Here we look for the pressure at which the band gap of SiGe2SnO8 (Imm2) equals 2.026 eV, within 0.030 eV, based on PBEsol calculations in VASP. The crystal structures were relaxed with r2SCAN before these calculations. Runs are available only at the following settings: 0, 4, 8 and 12 GPa.

A first run at 0 GPa yields 1.843 eV. The search started at one end of the range of settings. That first value was too low, so the search has to head the other way. Trying 4 GPa gives 2.024 eV. This result is close enough to the target of 2.026 eV, and the search stops after two runs.